## Biaxial strain in the (100) plane as a control on the strain normal to the plane of Zr2Nb3C2N3 (I4mm)

At which biaxial strain in the (100) plane would the strain normal to the plane of Zr2Nb3C2N3 (I4mm) come to 1.22 %, within 0.20 %? We answered this with PBE runs in VASP 6.6.1. The available runs covered -3, -1.5, +1.5 and +3 % and no other settings.

The first run, at +1.5 %, gave -1.02 %. Because a crystal that is stretched in a plane usually gets thinner across it, and the value so far was too low, we moved to -1.5 %. It gave 1.18 %. The run at -1.5 % gave 1.18 %, which met the target of 1.22 %, after two runs.